### Finding the strain along [100] under uniaxial stress that gives LuTaO4 (P2/c) the uniaxial stress we want

This example shows how to search for the strain along [100] under uniaxial stress that brings the uniaxial stress of LuTaO4 (P2/c) to -2.2 GPa, within 0.2 GPa. Each run is a MACE-MPA-0 calculation in MACE. Each calculation has to use one of the settings listed here: -1.5, -0.75, +0.75 and +1.5 %.

A first run at +0.75 % returns 1.3 GPa. With the value currently too high, we can use the fact that more stretching needs more tensile stress. This points us to -1.5 %, which gives -2.3 GPa. The result is close enough to the target value of -2.2 GPa, so no further runs are needed. For the record, interpolation between the runs puts exactly -2.2 GPa at about -1.438 %.